For Al2InSb3 (P3m1) I look for the pressure at which the lattice parameter a comes to 4.3463 Å, within 0.0070 Å, using PBEsol calculations in VASP. My calculations are limited to the following settings: 0, 1.5, 3 and 4.5 GPa.

At 0 GPa I obtain 4.4434 Å. So far the result is too high, and I know that pressure usually shortens the lattice parameters. That points me to 3 GPa. It gives 4.3647 Å. I have not gone far enough yet, although the direction is right. At 4.5 GPa I get 4.3319 Å. No available setting works here. The target of 4.3463 Å falls between the results of the neighbours 3 GPa and 4.5 GPa, and neither is within the tolerance. The closest is 4.5 GPa at 4.3319 Å. Interpolating linearly, I would expect the target at roughly 3.8 GPa.